Calculations with PBEsol in PySCF were made for one candidate after another, to find among 10 crystals of four elements one with an effective hole mass of 0.55 mₑ within 0.07 mₑ. The geometries used here came from an earlier relaxation with PBE.

The band gap of each candidate was known from earlier calculations and is listed in the table below.

```
candidate,structure,band gap (eV)
Al4SbAsP2,Pmm2,0.5
La2Te2BrCl,P2_1/c,0.6
Sc2Al3In3N8,Cmm2,1.5
HfSi2SnO8,I-4m2,2.4
ZrHfGe2O8,Cmm2,2.2
Al4SbAs2P,Pm,0.6
CdPb5Se2S4,C2/m,0.7
ZrHfSn2O8,Cmm2,2.3
GeSn2Te2Se,P3m1,0.4
La2Te2BrCl,Pmc2_1,0.6
```

Since earlier results for crystals of four elements had mostly paired a larger band gap with a larger effective hole mass, this relation was used to pick the next candidate.

HfSi2SnO8 was calculated first and gave 2.23 mₑ. The result exceeded the target, and La2Te2BrCl (P2_1/c), whose band gap was 0.6 eV, was chosen for its smaller band gap. It gave 0.55 mₑ. This was the crystal that had been looked for, and the search ended.